This memo sets out a search among 12 crystals of space group C2/m that contain nitrogen for a formation energy of -1.9524 eV/atom within 0.0600 eV/atom, calculating one candidate at a time with PBEsol in GPAW 26.7.0. For each candidate, the mean nearest-neighbour distance from previous calculations is tabulated below.

\begin{tabular}{lr}
\hline
candidate & mean nearest-neighbour distance (Å) \\
\hline
Sb4N3F3 & 2.179 \\
HfW5N6 & 2.083 \\
Sc5In2N7 & 2.216 \\
YScN2 & 2.282 \\
TiW5N6 & 2.046 \\
WMo3N4 & 2.155 \\
Zr2HfN3 & 2.249 \\
Sc3AlIn2N6 & 2.189 \\
ZrW5N6 & 2.082 \\
YSc3In2N6 & 2.260 \\
Hf3CN2 & 2.260 \\
ZrHf2TiN4 & 2.204 \\
\hline
\end{tabular}

Past results for crystals of space group C2/m that contain nitrogen suggest that a larger mean nearest-neighbour distance mostly means a lower formation energy, and this is used to guide the search. Sc3AlIn2N6 was calculated first and gives -1.1313 eV/atom. The value exceeds the target. We therefore moved to YScN2, whose mean nearest-neighbour distance is larger at 2.282 Å, and obtained -1.9140 eV/atom. That matches the target of -1.9524 eV/atom, so this is the crystal being looked for.